Search among 12 crystals of three elements for a band gap of 0.55 eV, within 0.08 eV. Each band gap is calculated separately, with PBE in SIESTA 5.4.2. Structures: relaxed first with r2SCAN, a separate method.

The mean atomic mass of each candidate is already known:

\begin{tabular}{lrr}
\hline
candidate & structure & mean atomic mass (u) \\
\hline
NaPt3B & P6/mmm & 123.81 \\
NbFeSb & half-Heusler & 90.17 \\
HfSnS4 & I2\_12\_12\_1 & 70.91 \\
TiGe3O8 & C2/m & 32.81 \\
Mg2Zn3O5 & Cm & 32.47 \\
In3SbP2 & Imm2 & 88.03 \\
Zr3HfO8 & I4/mmm & 48.35 \\
InCuAg2 & P3m1 & 98.53 \\
CsGeCl3 & R3m & 62.38 \\
NiRuSi2 & Pmn2\_1 & 53.98 \\
Mo2BC & R-3m & 53.68 \\
HfTiO4 & Pmmm & 48.39 \\
\hline
\end{tabular}

Earlier results for crystals of three elements show a trend. Those with a higher mean atomic mass mostly have a smaller band gap. This guides the choice. Start with InCuAg2. Result: 0.00 eV. The result is below the target. So the next pick is In3SbP2, with a lower mean atomic mass of 88.03 u. It gives 0.00 eV. Too low. Next comes a crystal with a lower mean atomic mass, HfSnS4 (70.91 u). Result: 0.48 eV. This is the crystal that was sought.